The goal is the pressure at which Ta5Al2C3 (R-3m) has a mean nearest-neighbour distance of 2.28 Å, to within 0.01 Å. Each run uses SevenNet-l3i5 in SevenNet 0.13.0. Runs are possible only at 0, 4, 8 and 16 GPa.

At 0 GPa, the result is 2.33 Å. The result is too high, and pressure usually brings the atoms closer together. So 4 GPa is the next setting. It yields 2.31 Å. The linear estimate from the last two runs is about 10.0 GPa. We take 8 GPa, the nearest available, and obtain 2.30 Å. A straight line through the last two runs reaches the target near 16.0 GPa. The nearest available setting is 16 GPa, which gives 2.28 Å. This is within the tolerance. The search ends.

Below is every run so far, listed in order of execution.

| pressure (GPa) | mean nearest-neighbour distance (Å) |
|---|---|
| 0 | 2.33 |
| 4 | 2.31 |
| 8 | 2.30 |
| 16 | 2.28 |